Finding the strain along [001] under uniaxial stress that gives a target density for Pd2Pt2Si3Ge (Pm)

Target: density of Pd2Pt2Si3Ge (Pm) equal to 10.37 g/cm³ within 0.01 g/cm³, varying strain along [001] under uniaxial stress. Method PET-MAD-S 1.6, code UPET. The setting can only take the values -3, -1.5, 0, +1.5 and +3 %.

Starting at 0 % gives 10.33 g/cm³. The last value is too low, and stretching a crystal usually lowers its density. The next setting is therefore -1.5 %, with a result of 10.37 g/cm³. That is within the tolerance of the target, so the search stops here after two runs.